We seek, among 9 crystals that contain silicon, a crystal whose band gap is 1.9 eV to within 0.2 eV. Each candidate is calculated in turn using PBE in VASP. These calculations start from structures relaxed with PBEsol. Each candidate's mean atomic mass, known in advance, is given below.

| candidate | mean atomic mass (u) |
|---|---|
| Si3Sn (Pmma) | 50.74 |
| Ti2PdIrSi4 (Pm) | 63.34 |
| ZrSi3O8 (Cmmm) | 25.29 |
| CrMoSi2 (P2_1) | 51.03 |
| SiGeN2O (Cm) | 28.95 |
| TiSiO4 (P2) | 23.32 |
| PdPt3Si4 (Pm) | 100.50 |
| Pd3Pt3Si2Ge (Pm) | 114.81 |
| MgSiN2 (Pna2_1) | 20.10 |

For crystals that contain silicon, earlier results indicate that the band gap is mostly smaller where the mean atomic mass is higher. The choice of candidates follows this trend.

A first calculation, for SiGeN2O, yields a band gap of 3.5 eV. This result is too high. A crystal with a higher mean atomic mass is tried next. That is Ti2PdIrSi4, with a mean atomic mass of 63.34 u. It gives 0.0 eV. A linear estimate based on the last two runs points to a mean atomic mass of about 44.67 u. Si3Sn, at 50.74 u, is the nearest remaining choice and gives 0.0 eV. The search for a crystal with 1.9 eV ends without a match. The rule and the results so far place the required mean atomic mass between 28.95 u and 50.74 u. No untried candidate has mean atomic mass in this range. The closest of the computed values was that of SiGeN2O, namely 3.5 eV.